PBE+D3(BJ) calculations in Quantum ESPRESSO are used to find at which biaxial strain in the (0001) plane the density of Te (P3_121) equals 6.65 g/cm³, within 0.01 g/cm³. Calculations can be carried out only at the following settings: -0.75, 0, +0.75 and +1.5 %.

Starting at +1.5 %, the result is 6.52 g/cm³. It is known that stretching a crystal usually lowers its density. With the current value too low, the search moves to +0.75 %, and the run returns 6.58 g/cm³. Next, a linear estimate through the last two runs gives about -0.12 %, so the run is made at 0 %, the nearest available. It gives 6.64 g/cm³. That result lies within the tolerance, so the search stops here after three runs.